Biaxial strain in the (010) plane as a handle on the mean nearest-neighbour distance of CoNiPt2 (Cmmm)

What we want is the biaxial strain in the (010) plane at which CoNiPt2 (Cmmm) has a mean nearest-neighbour distance of 2.610 Å, give or take 0.001 Å. To find it, we run EAM calculations in LAMMPS. Our options for the calculation are -1, 0, +1 and +2 %. Any answer has to be one of these.

Starting with 0 %, the result is 2.603 Å. Since the value is below the target and one run doesn't show the direction, we add a second run at +1 %, which gives 2.597 Å. From a linear estimate based on the last two runs, the target should be near -1.2 %, so the next run is at -1 %, the nearest available, giving 2.610 Å. And that does it. At -1 % the value is 2.610 Å, close enough to 2.610 Å, and it took three runs.

Now lining up the runs in the order they were made gives the following table.

```
strain (%)  mean nearest-neighbour distance (Å)
0                                         2.603
1                                         2.597
-1                                        2.610
```